Determination of the pressure required for a target minimum direct gap in GaInN2 (P6_3mc)

For GaInN2 (P6_3mc), the pressure required to bring the minimum direct gap to 0.36 eV, within 0.01 eV, was established by a series of PBEsol calculations with Quantum ESPRESSO. No runs are possible at settings other than 0, 2, 4, 6 and 8 GPa.

At 0 GPa, a value of 0.24 eV was obtained. The first run was performed at an end of the range of settings and fell short of the target. The remaining candidates therefore lay on one side only, and the calculation was repeated with 2 GPa, giving 0.28 eV. A linear estimate based on the last two results places the target near 6.0 GPa. The closest available setting is 6 GPa, at which 0.36 eV was obtained. The deviation from the target of 0.36 eV is smaller than the tolerance, and the search was stopped at this point.